Searching among crystals that contain titanium for a prescribed Debye temperature

To identify which of 10 crystals that contain titanium reaches a Debye temperature of 494.47 K within 10.00 K, the Debye temperature is calculated candidate by candidate with r2SCAN as implemented in the unnamed code. For all candidates the mean atomic mass is available beforehand, as given below.

```
candidate           mean atomic mass (u)
TiTaAlRh (P4mm)                       90
TiAl6W (P4/mmm)                       49
CaMgTi2P4 (P4/mmm)                    36
TiTaSi2Ge2 (F222)                     72
Ti3Ru2 (I4/mmm)                       69
TiIr3 (I4/mmm)                       156
TiNbCo6 (P-6m2)                       62
TiVSi4 (F222)                         35
TiNbSi (P3m1)                         56
TiAl2O5 (Cmcm)                        23
```

Earlier results indicate that, within crystals that contain titanium, the Debye temperature mostly falls as the mean atomic mass rises: those with a higher mean atomic mass have a lower Debye temperature. The search was directed on this basis. For TiIr3, the first crystal calculated, the Debye temperature comes out as 436.36 K. The value is too low, and TiTaAlRh, having a lower mean atomic mass of 90 u, is therefore examined. It gives 398.93 K. The result for TiTaAlRh moved away from the target, contrary to the rule of thumb, so the mean atomic mass alone does not decide the outcome. The search is nevertheless continued. To raise the result, a crystal with a lower mean atomic mass is selected: Ti3Ru2 (69 u). Its calculation yields 492.48 K. This crystal is therefore the one that was sought, and the search was concluded after three runs.